The biaxial strain in its plane is sought at which GaS (single layer) has an ionisation energy of 6.07 eV (tolerance 0.01 eV). Runs are done with PBE in PySCF 2.15.1. Runs can only be made at the following settings: 0, +1.5, +3 and +4.5 %.

The initial calculation is made at 0 % and returns 6.14 eV.

Setting +1.5 % was chosen next. The first run, at the end of the available range, had given a value above the target, which leaves only settings on one side. The run with +1.5 % gives 6.06 eV.

That meets the target of 6.07 eV within the set tolerance, so no further runs are needed.